# Finding the biaxial strain in the (11-20) plane that gives Al2O3 (R-3c) the wanted density

At which biaxial strain in the (11-20) plane does the density of Al2O3 (R-3c) reach 4.022 g/cm³, within 0.006 g/cm³? I answer this question with rigid-ion Morse calculations in LAMMPS. The settings at which I am able to carry out runs are 0, +0.75, +1.5 and +2.25 %.

I begin at 0 %, which gives 4.061 g/cm³. My result is too high at this point. Since stretching a crystal usually lowers its density, the next setting should be +1.5 %. It gives 3.984 g/cm³. A linear estimate based on the last two runs gives about +0.76 %. Since +0.75 % is the nearest setting available, I run it and find 4.022 g/cm³. With this I have reached 4.022 g/cm³ within the tolerance, after three runs in all.